I search 10 crystals of three elements for a density of 7.0 g/cm³, within 0.1 g/cm³, calculating each candidate in turn with SevenNet-0 in SevenNet.

I start from the known mean atomic mass of the candidates, listed here.

| candidate | structure | mean atomic mass (u) |
|---|---|---|
| ZrNb3N4 | P-6m2 | 53 |
| Zr4CN3 | Pm-3m | 52 |
| HfWO4 | P4/mmm | 71 |
| Gd3TiC | Pm-3m | 106 |
| Zn3Te2Se | I-4m2 | 88 |
| BaTiO3 | cubic perovskite | 47 |
| ScGa2Ru | Heusler | 71 |
| Co2NiSn6 | P-3m1 | 99 |
| Ni3Si5As | P3m1 | 43 |
| CrPO4 | Cmcm | 24 |

The choice follows what earlier results show for crystals of three elements, namely that the density tends to rise with the mean atomic mass.

My first run is for ScGa2Ru, and the result is 7.5 g/cm³. That is too high, so I take a crystal with a lower mean atomic mass next: ZrNb3N4, whose mean atomic mass is 53 u. It gives 7.9 g/cm³. The result for ZrNb3N4 moved away from the target, against the rule of thumb, so the mean atomic mass is not all that counts. I continue the search. Since the result is too high, BaTiO3, whose mean atomic mass is lower at 47 u, was calculated next, giving 5.9 g/cm³. Drawing a straight line through the last two points, I expect the target near a mean atomic mass of 50 u. I take Zr4CN3, at 52 u the nearest one left, and get 6.9 g/cm³. This crystal meets the target, and I end the search.